We look for the pressure that brings the lattice parameter a of LaS (rock salt) to 5.822 Å, to within 0.002 Å, calculating with PBE+D3 in VASP. The settings available for the runs were 0, 0.5, 1, 1.5 and 2 GPa, and no others.

Starting with 0 GPa, we get 5.827 Å. The value so far is too high. Since pressure usually shortens the lattice parameters, the next setting should lie on the side that corrects this, so we try 0.5 GPa, which gives 5.816 Å. The settings 0 GPa and 0.5 GPa are neighbours, and the target of 5.822 Å lies between their results, yet neither result falls within the tolerance. The closer of the two is 0 GPa, with 5.827 Å. A straight line between the two results reaches 5.822 Å at about 0.23 GPa.